Which of 10 crystals that contain indium has an estimated Vickers hardness of 4.4 GPa, within a tolerance of 0.1 GPa? To answer this, the estimated Vickers hardness is computed for each candidate in turn with PET-MAD-S 1.6 in UPET. The table below lists the formation energy of every candidate, taken from earlier calculations.

```
candidate     structure  formation energy (eV/atom)
Ga4InSb3P2         Imm2                     −0.2762
In5Sb3As2           R3m                     −0.2716
Ga2In3As2P3          Cm                     −0.3967
Ga2InN3            P3m1                     −0.4149
Al8GaInP10           Cm                     −0.6729
Ga2In2SbAs3         R3m                     −0.3438
Al6InAs6P          Imm2                     −0.5881
In3SbAsN             Cm                     −0.0334
GaIn3SbP3            Pm                     −0.2923
Ga2In2SbAsP2         Cm                     −0.3255
```

Earlier results for crystals that contain indium show that those with a higher formation energy mostly have a lower estimated Vickers hardness, and this tendency guides the choice of candidates.

For Ga2InN3, the first candidate, the estimated Vickers hardness is found to be 12.3 GPa. This result is too high, so a crystal with a higher formation energy is taken next: In5Sb3As2, whose formation energy is −0.2716 eV/atom. It gives 3.2 GPa. Joining the last two results by a straight line indicates a formation energy of roughly −0.2905 eV/atom for the target. The nearest remaining candidate is GaIn3SbP3 (−0.2923 eV/atom), which gives 4.4 GPa. The result matches the target of 4.4 GPa, so this crystal is the one sought, found after three runs.